We sought the biaxial strain in the (001) plane at which the in-plane stress of Nd2CuO4 (I4/mmm) reaches 2.717 GPa, within 0.600 GPa, using PBEsol calculations in the unnamed plane-wave code. Runs are available at -1.5, -0.75, +0.75 and +1.5 % and at no other settings.

We began at -1.5 %, which yields -6.444 GPa. Given that more stretching needs more tensile stress, and that the value found so far is too low, the search continues at +0.75 %. The result there is 2.990 GPa. This lies within the tolerance, and the search ends here. An interpolation of the results places the exact target of 2.717 GPa at about +0.685 %.